The target is a mean nearest-neighbour distance of 2.5918 Å for AlPt (P2_13), with a tolerance of 0.0010 Å. Runs with r2SCAN in VASP are made at different values of the pressure until it is met. Runs can be carried out at 0, 2, 4 and 8 GPa, and at no other setting.

The first setting tried is 0 GPa. It gives 2.6038 Å. So far the value is too high. The relevant fact is that pressure usually brings the atoms closer together. Accordingly, 4 GPa is tried next. Its result is 2.5890 Å. Since the target falls between the values at 0 GPa and 4 GPa, the next setting is 2 GPa. The result is 2.5964 Å. The search ends without a setting inside the tolerance. The target of 2.5918 Å falls between the results for the adjacent settings 2 GPa and 4 GPa. The better of these is 4 GPa, which gives 2.5890 Å. Interpolating linearly between them gives roughly 3.2 GPa.